Using PET-OMat-S in UPET, we determined the biaxial strain in the (0001) plane required for the in-plane stress of MoSiC2 (P3m1) to equal −5.641 GPa within 0.500 GPa. Runs are available at -1.5, -0.75, +0.75 and +1.5 % and at no other settings.

The first run was performed at +0.75 % and gave 2.579 GPa.

The next setting, −0.75 %, was selected on physical grounds: the value so far was too high, and more stretching needs more tensile stress. This run gave −2.888 GPa.

The last two results, joined by a straight line, point to about −1.51 %. A calculation at the nearest available setting, −1.5 %, gave −5.845 GPa.

With this value inside the tolerance, the search was concluded.

For reference, the runs described above are summarised below in chronological order.

\begin{tabular}{lr}
\hline
strain (\%) & in-plane stress (GPa) \\
\hline
0.75 & 2.579 \\
-0.75 & -2.888 \\
-1.5 & -5.845 \\
\hline
\end{tabular}